Adjusting share of C replaced by B to reach a chosen distance to the site's neighbours in ScTaC2 (Pmmn)

The question is at which share of C replaced by B the distance to the site's neighbours of ScTaC2 (Pmmn) comes to 2.259 Å, within 0.002 Å. The runs use PBEsol in VASP. Calculations can be done at 0, 6.25, 12.5 and 25 % and at no other setting.

At 12.5 %, the first run gives 2.302 Å. The value so far is too high. A second run follows at 25 %, to see which way to go. Result: 2.304 Å. The last step went the wrong way. The next run is at 6.25 %, on the other side. It gives 2.296 Å. The value moved toward the target but did not reach it. So the run at 0 % goes further. It gives 2.259 Å. This lies within the tolerance. The search is complete after four runs.